**Matching a wanted surface energy within films that contain tin**

The goal is a surface energy of 1.34 J/m², within 0.04 J/m², found among 11 films that contain tin. The surface energy of each candidate is calculated in turn with MACE-MPA-0 in MACE. Earlier calculations give the mean nearest-neighbour distance for each candidate:

\begin{tabular}{lrrr}
\hline
candidate & crystal structure & film & mean nearest-neighbour distance (Å) \\
\hline
PtSn(11-20) & NiAs type & 4.1 Å & 2.70 \\
Fe3Sn(110) & Fm-3m & 6.3 Å & 2.57 \\
AuPdSn8(010) & C222 & 17.6 Å & 2.82 \\
Y2GaSn2As(010) & Amm2 & 4.4 Å & 2.90 \\
Sn3TeSeS(11-20) & P3m1 & 6.4 Å & 2.73 \\
NiCu2Sn(100) & Pmn2\_1 & 4.3 Å & 2.54 \\
SnO2(001) & P4\_2/mnm & 8.0 Å & 2.03 \\
HfSnS4(110) & Imma & 10.4 Å & 2.49 \\
SnSiO4(100) & Pmn2\_1 & 7.4 Å & 1.84 \\
SnP(11-20) & P-3m1 & 8.3 Å & 2.40 \\
Ni3Cu2Sn2(001) & C2/m & 9.7 Å & 2.45 \\
\hline
\end{tabular}

The choice is guided by earlier results for films that contain tin. There, crystals with a larger mean nearest-neighbour distance mostly had a lower surface energy.

For Ni3Cu2Sn2(001), the first candidate, the calculation gives 1.02 J/m².

The result is too low. We move to SnP(11-20), whose mean nearest-neighbour distance is smaller at 2.40 Å, and get 0.39 J/m².

With SnP(11-20) the result moved further from the target, so the mean nearest-neighbour distance is only a rough guide. We continue. Since the result is too low, we turn to SnSiO4(100), which has a smaller mean nearest-neighbour distance (1.84 Å). It gives 1.35 J/m².

That fits the target of 1.34 J/m². The crystal is found after three runs.